# Finding the pressure that gives CaGeH2O4 (I-42d) a chosen band gap

We want to find the pressure at which CaGeH2O4 (I-42d) has a band gap of 4.70 eV, give or take 0.02 eV. To get there we run LDA calculations in CP2K. The list of possible settings is short: 0, 3, 6 and 9 GPa. Nothing outside that list can be run.

We begin at 9 GPa, which gives 4.94 eV. Since the first run sat at one end of the range and its value was already too high, there is only one direction left to go. So we move to 6 GPa, which gives 4.83 eV. A straight line through the last two runs reaches the target at about 2.5 GPa. The nearest setting we can use is 3 GPa, and it gives 4.71 eV. That is within the tolerance, and the search stops after three runs.